Aim: to find the strain along the line at right angles to a shortest lattice vector under uniaxial stress at which the electron affinity of SnSeS (single layer) reaches 5.36 eV, within 0.01 eV. Method: PBE calculations in GPAW. No setting other than 0, +0.75, +1.5 and +2.25 % can be used in the runs.

The first run is made at 0 % and gives 5.30 eV. Since the result at the extreme setting was already too low, the search continues on the one remaining side with +0.75 %, which gives 5.33 eV. The last two runs, joined by a straight line, place the target at about +1.50 %. At +1.5 %, the nearest setting available, the result is 5.37 eV. This is within the tolerance, and the search ends.